The question here concerns La2SO2 (P-3m1): for what biaxial strain in the (0001) plane is its minimum direct gap equal to 3.24 eV, within 0.01 eV? I address it with PBEsol, as implemented in Elk 10.4.9. I did not relax the structures with the method used for the properties but beforehand, with r2SCAN. Calculations are available only at the following settings: 0, +1.5, +3 and +4.5 %.

A first calculation at 0 % yields 3.07 eV. I began at one end of the range of settings, and the result there was too low. All remaining candidates lie on the opposite side, so the second run uses +1.5 %. It gives 3.14 eV. Drawing a straight line through the two most recent points, I expect the target at about +3.6 %. The nearest setting I can use is +3 %, giving 3.21 eV. The last step went in the right direction but not far enough, so I moved further, to +4.5 %. This gives 3.24 eV. With this result inside the tolerance, no further runs are needed. The search took four runs.